## Matching a required volume per atom within a set of crystals that contain cobalt

Which of 11 crystals that contain cobalt has a volume per atom of 9.5 Å³, within 0.2 Å³? The volume per atom is calculated with PBE+U in VASP, one candidate at a time. Candidates with their known mean atomic mass:

| candidate | structure | mean atomic mass (u) |
|---|---|---|
| VCoO3F | Cmc2_1 | 29.5 |
| CoCu2SiO4 | Pmn2_1 | 34.8 |
| Li4AlCo3O8 | R-3m | 22.5 |
| MgCo3Ge2O8 | P-3m1 | 33.9 |
| Co6SnO8 | I4/mmm | 40.0 |
| Zn2Cr3CoO8 | C2/m | 33.8 |
| BaSrCo4O8 | Imm2 | 42.0 |
| Cr3Co2O8 | P6_3mc | 30.9 |
| MnCo3B4O12 | R-3 | 23.3 |
| Gd4Co4Ge7 | I4/mmm | 91.5 |
| Li5Fe5Co2O12 | C2 | 26.0 |

Guide for the search: among crystals that contain cobalt, the mean atomic mass and the volume per atom have mostly risen together in earlier results, a higher mean atomic mass going with a larger volume per atom. Started with Co6SnO8. Its volume per atom comes out at 13.8 Å³. Result above target. Next candidate MnCo3B4O12, whose mean atomic mass of 23.3 u is lower. It gives 8.9 Å³. Linear estimate from the last two results: target near a mean atomic mass of 25.3 u. Closest remaining candidate is Li5Fe5Co2O12 (26.0 u). Result: 9.4 Å³. This is the crystal sought (target 9.5 Å³). Search stopped after three runs.